Calculations with CHGNet 0.3.0+D3(BJ) in the chgnet package serve to find the biaxial strain in the (001) plane at which the volume per atom of NaLiIn4Ag2S8 (C2) equals 24.12 Å³ within 0.01 Å³. No settings other than 0, +1.5, +3 and +4.5 % were accessible to the calculations.

The search starts at 0 %, which gives 23.97 Å³. The result is too low, and because stretching a crystal usually gives it more volume, the search moves to +1.5 %, where the value is 24.06 Å³. A linear estimate from the last two runs puts the target near +2.5 %. The closest setting available is +3 %, which gives 24.12 Å³. With this value inside the tolerance, no further runs are needed.

Each run described above appears in the table below, in the order carried out.

```
strain (%)  volume per atom (Å³)
0                          23.97
1.5                        24.06
3                          24.12
```